# Tuning the mean nearest-neighbour distance of KLaHfTiO6 (F-43m) by pressure

Which pressure gives KLaHfTiO6 (F-43m) a mean nearest-neighbour distance of 2.1237 Å, within 0.0010 Å? Runs with r2SCAN in GPAW 26.7.0 settle it. The search is limited to 0, 2, 4, 6 and 8 GPa, as runs at other settings are not possible.

At 0 GPa the result is 2.1386 Å.
So far the result is too high. Because pressure usually brings the atoms closer together, the search moves to 4 GPa, which gives 2.1238 Å.
That result is close enough to 2.1237 Å. The search stops after two runs.